# Setting biaxial strain in the (0001) plane for a target in-plane stress in HfTa4W2C7 (R3m)

Which biaxial strain in the (0001) plane gives HfTa4W2C7 (R3m) an in-plane stress of 8.399 GPa? The tolerance is 0.900 GPa. Runs with PBEsol in VASP 6.6.1 settle this. Runs are available only at the following settings: -1.5, -0.75, +0.75 and +1.5 %.

Run one is at +0.75 %. It gives 4.372 GPa. The value so far is too low. It is known that more stretching needs more tensile stress. The next setting is chosen on the side this points to. That setting is +1.5 %. It gives 8.629 GPa. This lies within the tolerance, and the search ends.